We look for the strain along [111] under uniaxial stress that gives AlAs (zinc blende) a band gap of 1.33 eV, within 0.01 eV. Each run is a PBE calculation in VASP. Runs were possible at a fixed set of settings only. These were -3, -2, -1 and 0 %.

The first run is at 0 %. It gives 1.50 eV. The first run sat at one end of the range of settings, and its value was too high. That leaves only settings on one side. The next run uses -2 %. It gives 1.33 eV. This is close enough to the target of 1.33 eV. The search stops after two runs.